For H5C9SClO (P-1), the aim is a band gap of 1.103 eV, within 0.007 eV. The question is what pressure gets there, and rVV10 calculations in the unnamed code answer it. Runs are possible at 0, 1, 2 and 3 GPa, and at no other settings.

At 0 GPa, the starting point, the result is 1.235 eV. With the first run at a limit of the range and its value too high, the remaining candidates all lie on one side. Trying 1 GPa next gives 1.184 eV. A straight line through the last two runs reaches the target at about 2.6 GPa. The nearest available setting is 3 GPa, which gives 1.102 eV. This lands close enough to the target of 1.103 eV, and the search stops there.

Laid out in order, the runs described above look like this.

```
pressure (GPa)  band gap (eV)
0                       1.235
1                       1.184
3                       1.102
```